### A target shear modulus among crystals of space group Cm that contain nitrogen

Among 14 crystals of space group Cm that contain nitrogen, we look for one with a shear modulus of 103.3 GPa within 5.0 GPa, calculating the shear modulus with PET-MAD-S 1.6 in UPET for one candidate at a time.

Earlier calculations give the volume per atom of each candidate, as the following table lists.

\begin{tabular}{lr}
\hline
candidate & volume per atom (Å³) \\
\hline
Sc2AlGaN4 & 10.137 \\
HfSi3Ge2N8 & 9.667 \\
ZrHf5AlGaN2 & 16.609 \\
Al2Ga3InAs4N2 & 18.854 \\
Ga6SbAs3N2 & 19.274 \\
AlGa4P4N & 18.148 \\
In6AsN5 & 17.296 \\
Zr6HfCN6 & 12.220 \\
Sc5InN6 & 13.544 \\
Zr3Hf3CN5 & 11.940 \\
Al2B4P5N & 12.792 \\
InB2N3 & 10.721 \\
Ga6SbN5 & 13.617 \\
ScGa2In3N6 & 13.915 \\
\hline
\end{tabular}

The choice follows a trend from earlier results for crystals of space group Cm that contain nitrogen: where the volume per atom is larger, the shear modulus is mostly lower.

Our first calculation, for Sc5InN6, gives a shear modulus of 67.7 GPa. This is too low, so we turn to a crystal with a smaller volume per atom: InB2N3, with 10.721 Å³, which gives 78.5 GPa. The value falls short of the target, so we move to HfSi3Ge2N8, whose volume per atom of 9.667 Å³ is smaller. It gives 178.5 GPa. The last two results, joined by a straight line, point to a volume per atom of about 10.460 Å³. Among the candidates left, Sc2AlGaN4 with 10.137 Å³ is nearest, and its result is 143.0 GPa. After four runs, the search ends without a match. The results so far and the rule that guides the search place the wanted crystal at a volume per atom between 10.137 Å³ and 10.721 Å³, yet none of the untried candidates falls in this range. The closest result is that of InB2N3, at 78.5 GPa.